### Search over pressure for a target lattice parameter a of LaN (rock salt)

For LaN (rock salt), the pressure is sought at which the lattice parameter a equals 5.253 Å to within 0.005 Å. The runs were made in Quantum ESPRESSO with PBEsol. The choice of setting is confined to 0, 3, 6 and 9 GPa, as runs cannot be performed anywhere else.

A first run was made at 6 GPa, giving 5.180 Å. It is known that pressure usually shortens the lattice parameters. As the current value is too low, 3 GPa is chosen for the next run, and a value of 5.215 Å is obtained. According to a straight line through the last two points, the target lies at about -0.3 GPa. A run at the nearest setting, 0 GPa, yielded 5.252 Å. The value is accepted, since it falls within the tolerance of the target. The search ends after three runs.

All completed runs are given in the following table, listed in the order in which they were made.

```
pressure (GPa),a (Å)
6,5.180
3,5.215
0,5.252
```